This section searches 9 films with (100) faces that contain antimony for a work function of 3.94 eV within 0.03 eV. Each candidate is calculated in turn with PBE in CP2K.

Earlier calculations give the mean nearest-neighbour distance of each candidate, as the following table lists.

```
candidate        crystal structure                     film  mean nearest-neighbour distance (Å)
CoSbS(100)                  Pmn2_1                    5.5 Å                                2.239
NiSb2(100)                       –  10 Å, Sb at the surface                                2.521
Ti2Ge2BiSb(100)                  –   7 Å, Bi at the surface                                2.720
In5Bi3Sb2(100)                   –  12 Å, Sb at the surface                                3.064
TiGeSb(100)                      –   7 Å, Sb at the surface                                2.704
Ni2Sb3P(100)                     –   10 Å, P at the surface                                2.403
Ni2PbSb3(100)                    –  10 Å, Pb at the surface                                2.532
Ni2Sb3As(100)                    –  10 Å, As at the surface                                2.447
LuTi2Ge2Sb(100)                  –   7 Å, Lu at the surface                                2.683
```

Earlier results establish a rule that holds for films with (100) faces that contain antimony: as the mean nearest-neighbour distance rises, the work function mostly falls. This rule steers the search.

1. Our first calculation, for CoSbS(100), gives a work function of 4.70 eV.
2. The result is too high. A larger mean nearest-neighbour distance points to LuTi2Ge2Sb(100), with 2.683 Å, and the calculation gives 3.29 eV.
3. Drawing a straight line through the two latest results, we expect the target at a mean nearest-neighbour distance of about 2.478 Å. We take Ni2Sb3As(100), at 2.447 Å the closest left, and obtain 4.55 eV.
4. The last two results, joined by a straight line, point to a mean nearest-neighbour distance of about 2.561 Å. Among the candidates left, Ni2PbSb3(100) with 2.532 Å is nearest, and its result is 3.94 eV.

This crystal meets the target of 3.94 eV, and the search stops.